The question is at which biaxial strain in the (001) plane the isotopically pure lattice thermal conductivity at 300 K of C (diamond) comes to 3470.44 W/(m K), within 40.00 W/(m K). It is settled by PBEsol calculations run in GPAW. The settings open to us are limited to -1.6, -0.8, 0, +0.8 and +1.6 %.

The first run, at +0.8 %, gives 3103.17 W/(m K).

The value is below the target. A single run says nothing about direction, so 0 % is tried as well and gives 3279.08 W/(m K).

The last two runs give a linear estimate of about -0.87 %. Nearest available: -0.8 %, with 3483.43 W/(m K).

This is within the tolerance, so the search ends.

Runs described so far, listed in the order made:

```
strain (%),"lattice thermal conductivity at 300 K, single isotopes (W/(m K))"
0.8,3103.17
0,3279.08
-0.8,3483.43
```